# The formation energy of crystals that contain niobium and the choice of a suitable crystal

Using MACE-MPA-0 in MACE 0.3.16, the formation energy is calculated for one candidate after another, in order to find which of 13 crystals that contain niobium reaches -2.65 eV/atom within 0.10 eV/atom.

Earlier calculations provide the mean nearest-neighbour distance for every candidate, as shown below.

```
candidate	mean nearest-neighbour distance (Å)
Nb15Ga (Pm-3m)	2.8520
BaZrNbPbO6 (P4/nmm)	2.2376
K3TaNb2O9 (Amm2)	2.1024
NbWC (P4/nmm)	2.1306
TaNbSe5 (Pm)	2.4924
HfNb3O8 (Immm)	2.0540
LiTaNbAgO6 (C2)	2.0339
Nb3Sn (Pm-3n)	2.7480
Ta2NbC3 (Ima2)	2.1480
Ta2Nb3As5 (C2/m)	2.5873
HfTaNb2N4 (R-3m)	2.2129
NbCo4Mo (F-43m)	2.4892
Li2NbOsS6 (R-3)	2.3918
```

Earlier results for crystals that contain niobium show that those with a larger mean nearest-neighbour distance mostly have a higher formation energy. This guides the choice of candidates.

The search begins with Nb3Sn. Its formation energy is calculated to be -0.20 eV/atom.

Since the value is too high, a candidate with a smaller mean nearest-neighbour distance is chosen, namely Ta2NbC3 (2.1480 Å). The calculation gives -0.09 eV/atom.

The rule of thumb fails for Ta2NbC3, whose result moved away from the target. The mean nearest-neighbour distance is thus not decisive on its own, and further candidates are calculated. Since the value is too high, a candidate with a smaller mean nearest-neighbour distance is chosen, namely HfNb3O8 (2.0540 Å). The calculation gives -2.83 eV/atom.

Since the value is too low, a candidate with a larger mean nearest-neighbour distance is chosen, namely K3TaNb2O9 (2.1024 Å). The calculation gives -2.67 eV/atom.

This crystal is therefore the one sought, and the search ends.